### Screening crystals that contain copper for a target density

Which of 10 crystals that contain copper has a density of 5.573 g/cm³, within 0.200 g/cm³? The density is calculated with CHGNet 0.3.0+D3(BJ) in the chgnet package for one candidate at a time.

The mean atomic mass of each candidate is already known:

```
candidate          mean atomic mass (u)
AlCuS2 (Pmn2_1)                   38.66
CuI (wurtzite)                    95.22
AlCuS2 (I-42d)                    38.66
AlCuW2O8 (P2)                     48.85
GaCuSe2 (I-42d)                   72.80
ScCuW2O8 (P2)                     50.35
GaCuS2 (I-42d)                    49.35
InCuW2O8 (P2)                     56.17
CuInS2 (I-42d)                    60.62
ScInCu2O4 (P-31m)                 43.86
```

Among crystals that contain copper, a higher mean atomic mass mostly goes with a higher density, according to earlier results. The search uses this.

Candidate 1, AlCuW2O8: density 7.599 g/cm³. Above target. AlCuS2 (Pmn2_1), whose mean atomic mass is lower at 38.66 u, gives 3.570 g/cm³. The last two results, joined by a straight line, place the target near a mean atomic mass of 43.73 u. ScInCu2O4, with 43.86 u, is closest of those left. Result: 5.521 g/cm³. This is the crystal that was sought. The search ends.